The task is to find the pressure at which Ba2ZrTiO6 (Fm-3m) has a minimum direct gap of 3.742 eV, to within 0.020 eV. The calculations use HSE06 in VASP 6.6.1. All structures were first relaxed with PBE. Only then were the listed properties calculated, with a different method. Calculations are available only at the following settings: 0, 5, 10, 15 and 20 GPa.

The search starts at 0 GPa, and the value there is 3.706 eV. Run one used an extreme setting and fell short of the target. With only one direction left to try, 5 GPa came next and gave 3.800 eV. Here the target falls in a gap. The results for the neighbouring settings 0 GPa and 5 GPa lie on either side of 3.742 eV, and neither is within the tolerance. The nearest is 0 GPa, which gives 3.706 eV. A linear estimate between the two places the target at roughly 1.9 GPa.